**Identifying a crystal with a given electron affinity among films that contain sulfur**

Among 9 films that contain sulfur, the crystal with an electron affinity of 3.775 eV, within 0.060 eV, was searched for by calculating candidates individually with PBE in SIESTA. All calculations were carried out on structures relaxed beforehand with PBEsol. The table below gives the band gap of every candidate as known from previous calculations.

```
candidate          crystal structure    film  band gap (eV)
KNa2SbS4(001)                  I-42m  11.7 Å          2.241
Na4SnS4(001)                 P-42_1c   6.9 Å          2.220
BaCSNCl(010)                  P2_1/m   6.9 Å          3.851
Sr2MgB2S6(100)                  C2/m  14.5 Å          1.470
Cu2SnS3(010)                      Cc  17.2 Å          0.189
Ga2S3(010)                        Cc   9.6 Å          2.067
Zn3Hg2SeS4(11-20)                R3m   5.9 Å          2.215
Ge4Te2SeS(010)                    Cm   8.0 Å          0.662
Be3HgSe2S2(11-20)                R3m   3.6 Å          2.954
```

In previous work on films that contain sulfur, crystals with a larger band gap were found for the most part to have a smaller electron affinity. This observation informed the order in which candidates were examined.

The search started with Ge4Te2SeS(010), yielding 3.970 eV. With the result above the target, the search moved to Ga2S3(010), whose band gap is larger at 2.067 eV, and obtained 3.899 eV. Since the value was too high, Zn3Hg2SeS4(11-20) was calculated next, its band gap of 2.215 eV being larger. The result was 3.755 eV. As the value lies within the tolerance, this is the crystal sought, found after three runs.